Which of 10 crystals of space group P4/nmm has a mean nearest-neighbour distance of 2.2722 Å, within 0.0300 Å? We calculate the mean nearest-neighbour distance one candidate at a time with PBEsol in Quantum ESPRESSO 7.5.

The table below lists the known mean atomic mass of each candidate.

| candidate | mean atomic mass (u) |
|---|---|
| BaAuSF | 96 |
| LaCoAsO | 72 |
| BaCuSF | 63 |
| YN | 51 |
| CsLiTe | 89 |
| TaPtGe | 150 |
| CaGeBN | 34 |
| BaAgSF | 74 |
| Na2ScH4ClO4 | 16 |
| RhRu | 102 |

Among crystals of space group P4/nmm, a higher mean atomic mass mostly goes with a larger mean nearest-neighbour distance, according to earlier results. This guides our choice of candidates. First we compute BaAgSF and find a mean nearest-neighbour distance of 2.6298 Å. Since the value is too high, we choose YN, with a lower mean atomic mass of 51 u, and obtain 2.2779 Å. With this the target 2.2722 Å is reached, and this crystal is our answer. The search uses two runs.